Finding a crystal with a chosen Young's modulus among crystals of the Cu3Au type that contain lanthanum

The task is to find, among 9 crystals of the Cu3Au type that contain lanthanum, a crystal whose Young's modulus is 38.14 GPa within 2.00 GPa. The calculations use PBEsol in Quantum ESPRESSO. They are done one candidate at a time.

Earlier calculations give the mean nearest-neighbour distance of each candidate. The table lists these values.

```json
[
  {"candidate": "La3Pb", "mean nearest-neighbour distance (Å)": 3.524},
  {"candidate": "CaLa3", "mean nearest-neighbour distance (Å)": 3.684},
  {"candidate": "La3Sn", "mean nearest-neighbour distance (Å)": 3.496},
  {"candidate": "LaSn3", "mean nearest-neighbour distance (Å)": 3.345},
  {"candidate": "LaIn3", "mean nearest-neighbour distance (Å)": 3.326},
  {"candidate": "SrLa3", "mean nearest-neighbour distance (Å)": 3.750},
  {"candidate": "LaSc3", "mean nearest-neighbour distance (Å)": 3.336},
  {"candidate": "La3Y", "mean nearest-neighbour distance (Å)": 3.620},
  {"candidate": "LaTl3", "mean nearest-neighbour distance (Å)": 3.385}
]
```

Among crystals of the Cu3Au type that contain lanthanum, a larger mean nearest-neighbour distance mostly goes with a lower Young's modulus. Earlier results show this. It guides which candidate to try next.

First candidate: La3Pb, with a Young's modulus of 63.16 GPa.

The last result is too high. So the next candidate has a larger mean nearest-neighbour distance: SrLa3, at 3.750 Å. It gives 34.98 GPa.

Drawing a straight line through the last two results gives about 3.725 Å for the mean nearest-neighbour distance. Of those left, CaLa3 (3.684 Å) is nearest: 37.70 GPa.

This is the crystal we were looking for. Its result matches the target, 38.14 GPa.